### Picking one of the crystals of space group Pnma that contain silicon by its volume per atom

To find which of 11 crystals of space group Pnma that contain silicon had a volume per atom of 14.7 Å³ (tolerance 0.2 Å³), I calculated the volume per atom candidate by candidate using CP2K 2026.2 with PBE. The table below gives the known mean atomic mass of each candidate.

| candidate | mean atomic mass (u) |
|---|---|
| TiSi | 37.98 |
| PdWSi | 106.12 |
| NiSi | 43.39 |
| Al2SiO5 | 20.26 |
| HfSi | 103.29 |
| TiNiSi | 44.88 |
| TiIrSi | 89.39 |
| CoNiSi | 48.57 |
| CoWSi | 90.29 |
| ZnSiO3 | 28.29 |
| TiPtSi | 90.34 |

I relied on a trend seen in earlier results for crystals of space group Pnma that contain silicon: a higher mean atomic mass mostly came with a larger volume per atom.

1. The search began with Al2SiO5, for which I got 10.7 Å³.
2. Since the value was too low, I went for TiIrSi, with a higher mean atomic mass of 89.39 u. It came out at 14.7 Å³.

The result was within the tolerance, so the search among the crystals ended here after two runs.